## Search over biaxial strain in the (001) plane for a chosen strain normal to the plane of TiPt3 (Cu3Au type)

At which biaxial strain in the (001) plane does the strain normal to the plane of TiPt3 (Cu3Au type) come to -1.3 %, within 0.3 %? This was answered with r2SCAN calculations in VASP. Runs were possible only at -2.4, -1.2, +1.2 and +2.4 %.

Run 1 was made at -2.4 % and gave 2.5 %.

The value so far was too high. Since a crystal that is stretched in a plane usually gets thinner across it, the next run used +1.2 %, which gave -1.3 %.

The tolerance was met at this point, and the search for -1.3 % was complete.